Looking for the biaxial strain in the (0001) plane that gives NaLiTaNbO6 (R3) a minimum direct gap of 3.02 eV (within 0.01 eV). Using vdW-DF-cx in SIESTA. The available settings are -0.75, 0, +0.75 and +1.5 %. Nothing in between can be run.

First run at 0 %: 3.06 eV. Over the target. A second setting is needed, +1.5 %. Result is 2.98 eV. From a straight line through the last two results: about +0.75 %. Nearest setting, +0.75 %, gives 3.02 eV. Close enough to 3.02 eV. Search done after three runs.